### Tuning the lattice parameter b of AlGa3P4 (Pmm2) through the share of Ga replaced by In

At which share of Ga replaced by In does AlGa3P4 (Pmm2) reach a lattice parameter b of 8.03 Å, within 0.02 Å? This is answered with PBE calculations in VASP. Only the settings 0, 33.3, 50, 83.3 and 100 % are available for calculation.

Starting at 0 %, the result is 7.79 Å.
At the starting setting, which lies at one end of the range, the value came out too low. All remaining candidates lie on one side of this setting. Of these, 33.3 % was run next. Its result is 7.95 Å.
Drawing a straight line through the last two runs gives about 50 %. At 50 %, the nearest available setting, the result is 8.03 Å.
The target is met within the tolerance. The search ends with this run.